Which biaxial strain in the (11-20) plane brings the minimum direct gap of AlN (wurtzite) to 5.000 eV, within 0.008 eV, can be answered with r2SCAN calculations in VASP 6.6.1, and that is what was done here. The choice is restricted to -2.4, -1.6, -0.8 and 0 %, since those are the only settings at which runs can be made.

Starting at 0 %, the calculation yields 4.936 eV. The first run used the setting at the very end of the range, and its result was too low, so the search continued with the settings on the only side left, beginning with −0.8 %. It gave 4.999 eV. That is within the tolerance of the target, so the search stops here.